Target: a density of 2.194 g/cm³ ± 0.006 g/cm³ for Sc2P3H3O9 (P6_3/m). Setting varied: biaxial strain in the (0001) plane. Method: PBE, run in the unnamed code. Only the settings -1.5, -0.75, 0, +0.75 and +1.5 % are available for runs.

At 0 % the first run gives 2.221 g/cm³. The result so far is too high. As stretching a crystal usually lowers its density, the search moves to +1.5 %, which yields 2.163 g/cm³. By a straight line through the last two points, the target lies at about +0.70 %. +0.75 % is nearest and gives 2.192 g/cm³. This matches the target of 2.194 g/cm³ within the tolerance, so the search ends after three runs.